Goal: find the share of P replaced by As at which the band gap of SiP2O7 (P2_1/c) reaches 1.88 eV, within 0.10 eV. Calculations with PBE in CP2K. The available settings are 0, 25, 50, 75 and 100 %, and no others can be run.

At 75 % the result is 2.23 eV. Too high, and the direction is not yet known. Second run at 100 %: 1.92 eV. This is within tolerance of the target, so the search ends.